At which pressure does Ta2Nb3N5 (C2/m) attain a volume per atom of 10.50 Å³ within 0.01 Å³? I address this question with AM05 in SIESTA 5.4.2. The settings available to me were 0, 2, 4 and 8 GPa, and I have no results in between.

I start at 2 GPa and obtain 10.48 Å³.

At this point my result was too low. It is known that pressure lowers the volume per atom, so the next setting I chose was 0 GPa, and it yielded 10.54 Å³. I end this search without a suitable setting. The target of 10.50 Å³ falls between the results of the neighbouring settings 0 GPa and 2 GPa, and both lie outside the tolerance. The better of them is 2 GPa, giving 10.48 Å³. A straight-line estimate between them puts the target near 1.3 GPa.